To find the strain along [110] under uniaxial stress for which the band gap of BP (zinc blende) equals 1.051 eV within 0.020 eV, we run a series of r2SCAN calculations in GPAW. The calculations are limited to a fixed set of settings, namely -3, -2, -1 and 0 %.

A first calculation at 0 % yields 1.420 eV. With the first run already at an end of the range and its value too high, there was just one direction left to go. Moving that way to -2 % gave 1.186 eV. A linear estimate through the two most recent results points to about -3.2 %. At -3 %, the nearest setting available, we get 1.058 eV. With the result inside the tolerance around the target of 1.051 eV, the search is complete.